The volume per atom of Ru4Si3Ge (R3) should come to 13.47 Å³, within 0.04 Å³. Runs with PBEsol in VASP 6.6.1 search for the biaxial strain in the (0001) plane that gives it. We can run at -1.5, 0, +1.5 and +3 % only.

First run at 0 %: 13.20 Å³.

The current result is too low. This points to +1.5 %, because stretching a crystal usually gives it more volume, and the run at +1.5 % gives 13.48 Å³.

This meets the target of 13.47 Å³ within tolerance, and no further runs are needed.